# Volume per atom of Hf3NbO8 (Cmmm) as a function of strain along [010] under uniaxial stress

The strain along [010] under uniaxial stress at which the volume per atom of Hf3NbO8 (Cmmm) equals 10.75 Å³, to within 0.02 Å³, is found by calculations in UPET 0.3.1 with PET-MAD-S 1.6. The set of settings for which results can be obtained is limited to 0, +1.5, +3 and +4.5 %.

A first calculation at 0 % returns 10.63 Å³.

With the value too low, the next setting is chosen on the side indicated by physics: stretching a crystal usually gives it more volume. This gives +1.5 %, with the result 10.74 Å³. This meets the target 10.75 Å³ within the tolerance. The search ends, having taken two runs.